Our question is which of 11 crystals of space group R3m has a minimum direct gap of 1.13 eV, allowing a tolerance of 0.10 eV. We calculate the minimum direct gap with LDA in GPAW, one candidate after another. The structures used here were not relaxed with the same method but had been relaxed beforehand with PBE.

The table below gives the mean atomic mass of each candidate, a value we already know before the search begins.

| candidate | mean atomic mass (u) |
|---|---|
| BaSnO2 | 72 |
| Zr2SiGeO8 | 34 |
| Al2CS | 25 |
| GaAlAs2 | 62 |
| ScAlSb2 | 79 |
| Cu3TeS3Cl | 56 |
| GeSnTeSe | 99 |
| MgPbTeSe | 110 |
| Zr3Ti2Pb5O15 | 66 |
| ZrSiC2 | 36 |
| NaNbO3 | 33 |

We can let earlier results guide the search. Among crystals of space group R3m, those with a higher mean atomic mass have mostly shown a smaller minimum direct gap.

A first calculation for Zr3Ti2Pb5O15 gives 2.65 eV.

Since the result is too high, the next candidate should have a higher mean atomic mass. GeSnTeSe, at 99 u, gives 0.41 eV.

From a linear estimate based on the last two results, the target lies at a mean atomic mass of about 88 u. Among those left, ScAlSb2 is nearest (79 u) and gives 1.18 eV.

With this result we have found the crystal we were after, and no further calculations are needed. In total, the search for 1.13 eV took three runs.